### A search among films that contain gallium for a target surface energy

The question considered here is which of 12 films that contain gallium reaches a surface energy of 1.16 J/m² to within 0.04 J/m². Calculations in SevenNet with SevenNet-l3i5 address it, candidate by candidate.

Previous calculations have established the mean nearest-neighbour distance of each candidate. The table below presents these values.

| candidate | crystal structure | film | mean nearest-neighbour distance (Å) |
|---|---|---|---|
| GaAlAs2(11-20) | P3m1 | 4.0 Å | 2.42 |
| AlGaO3(10-11) | R-3 | 16.1 Å | 1.86 |
| GaAlN2(010) | Cm | 6.3 Å | 1.86 |
| Ga2CO(11-20) | R3m | 6.6 Å | 1.94 |
| AlGa2As2P(11-20) | P3m1 | 8.0 Å | 2.40 |
| Al2GaInN4(11-20) | P3m1 | 8.1 Å | 1.90 |
| ScGaIn2O6(11-20) | P-6m2 | 3.4 Å | 1.97 |
| LiGaO2(001) | P4_12_12 | 6.4 Å | 1.84 |
| Ga4As3P(11-20) | R3m | 10.1 Å | 2.42 |
| Ga2InAs3(010) | Imm2 | 12.5 Å | 2.50 |
| GaInO3(0001) | R-3 | 14.3 Å | 2.01 |
| Ga3Os(001) | P4_2/mnm | 16.9 Å | 2.48 |

The choice of candidates draws on earlier results for films that contain gallium, which indicate that a larger mean nearest-neighbour distance mostly goes together with a lower surface energy.

As the first candidate, Ga3Os(001) is calculated, yielding a surface energy of 0.97 J/m².

Since the result falls short of the target, the next candidate is chosen with a smaller mean nearest-neighbour distance. This is AlGa2As2P(11-20), with a mean nearest-neighbour distance of 2.40 Å, and its calculation yields 0.64 J/m².

The value obtained for AlGa2As2P(11-20) moved in the wrong direction, indicating that the mean nearest-neighbour distance is not all that governs the result. To raise the result, a candidate with a smaller mean nearest-neighbour distance is selected, namely GaInO3(0001) (2.01 Å). It yields 0.98 J/m².

This value is too low, so a crystal with a smaller mean nearest-neighbour distance is considered next: Ga2CO(11-20), whose mean nearest-neighbour distance is 1.94 Å. It gives 1.16 J/m².

With this result, the crystal sought has been found, the target of 1.16 J/m² having been met after four runs.